**Selecting from crystals that contain caesium by band gap**

Sought is the one among 11 crystals that contain caesium whose band gap equals 1.0 eV within 0.1 eV. Each candidate is calculated in turn with PBEsol using VASP.

For each candidate, earlier calculations provide the formation energy:

| candidate | structure | formation energy (eV/atom) |
|---|---|---|
| Cs2SnPCl | P-6m2 | -0.7649 |
| Cs2AuAsI6 | P4/mmm | -0.8777 |
| CsRbMgSe2 | P-4m2 | -0.8215 |
| Cs2Ge2O3 | R-3m | -1.4674 |
| Cs2CdSeSO6 | R3m | -1.4803 |
| Cs4P2S5 | Cm | -0.9039 |
| CsNaMnF6 | F-43m | -2.6106 |
| Cs4H4Se3SO16 | P1 | -1.3234 |
| Cs2TaNbO6 | Fm-3m | -2.4625 |
| Cs4BrN | P-43m | -0.1884 |
| Cs5AgTe3 | P-62m | -0.8051 |

Among crystals that contain caesium, a higher formation energy has mostly gone with a smaller band gap in earlier results, and the search uses this as a guide.

The search begins with CsRbMgSe2, which gives 1.3 eV. The next candidate, Cs2SnPCl, has a higher formation energy (-0.7649 eV/atom), as the last result was too high. It gives 0.0 eV. The next candidate, Cs5AgTe3, has a lower formation energy (-0.8051 eV/atom), as the last result was too low. It gives 1.0 eV. That is close enough to 1.0 eV, so the search stops after three runs.